For LiCl (rock salt), the pressure is sought at which the volume per atom amounts to 14.182 Å³, with a tolerance of 0.090 Å³. Calculations with revPBE+D3(BJ) in CP2K serve to find it. The settings open to calculation are restricted to 0, 1.5, 3, 4.5 and 6 GPa.

The first run, at 0 GPa, gives 15.599 Å³. Because the current result is too high and pressure lowers the volume per atom, the search proceeds to 1.5 GPa. The value found there is 15.054 Å³. If the last two runs are joined by a straight line, the target is reached at about 3.9 GPa. The nearest setting that can be used is 4.5 GPa, where the value is 14.197 Å³. This value lies within the tolerance of the target, so the search is concluded after three runs.

For reference, the runs are summarised below in the sequence in which they were made.

| pressure (GPa) | volume per atom (Å³) |
|---|---|
| 0 | 15.599 |
| 1.5 | 15.054 |
| 4.5 | 14.197 |